Runs with PBEsol in the unnamed plane-wave code determine at which biaxial strain in its plane the film height of ScSbTe2Se (single layer) equals 6.647 Å, within 0.010 Å. The available runs cover 0, +1, +2 and +4 % and no other settings.

The first run, at 0 %, gives 6.931 Å. Because the first run already sits at an extreme setting and its value is too high, the search can only move in one direction. The next run takes +2 % and yields 6.787 Å. A linear estimate from the last two runs puts the target near +3.9 %. We run at +4 %, the closest available setting, and obtain 6.641 Å. This value falls within the tolerance, and the search concludes.